# Screening crystals that contain indium by maximum zone-centre phonon frequency without LO shift

The maximum zone-centre phonon frequency without LO shift of 13 crystals that contain indium is not yet known. One with 545.3 cm⁻¹, within 20.0 cm⁻¹, is wanted. They are calculated one at a time with LDA in SIESTA 5.4.2. The candidates and their known mean atomic mass are as follows:

| candidate | structure | mean atomic mass (u) |
|---|---|---|
| In3Ir2 | P-3m1 | 145.78 |
| GaInN2 | P3m1 | 53.14 |
| InSb | zinc blende | 118.29 |
| Ga2In2TeSe3 | P3m1 | 91.70 |
| InAg3 | Cu3Au type | 109.61 |
| In2CdO4 | spinel | 58.01 |
| GaIn3 | Cmmm | 103.55 |
| CaInAs | P6_3/mmc | 76.61 |
| InSe | P6_3/mmc | 96.90 |
| InS | P6_3/mmc | 73.44 |
| ScIn3C3 | P-6m2 | 60.78 |
| InSb2BrO4 | P4/mmm | 62.78 |
| In3SbAs2 | I-4m2 | 102.68 |

Among crystals that contain indium, those with a higher mean atomic mass mostly have a lower maximum zone-centre phonon frequency without LO shift. Earlier results show this. The search uses it.

The first candidate is GaIn3. Its maximum zone-centre phonon frequency without LO shift comes out at 127.2 cm⁻¹. This is below the target. A candidate with a lower mean atomic mass is needed, and GaInN2 (53.14 u) is chosen. It gives 667.7 cm⁻¹. A straight line through the last two results puts the target at a mean atomic mass of about 64.56 u. Of the candidates left, InSb2BrO4 is closest, at 62.78 u. It gives 560.6 cm⁻¹. This crystal meets the target of 545.3 cm⁻¹. The search stops here.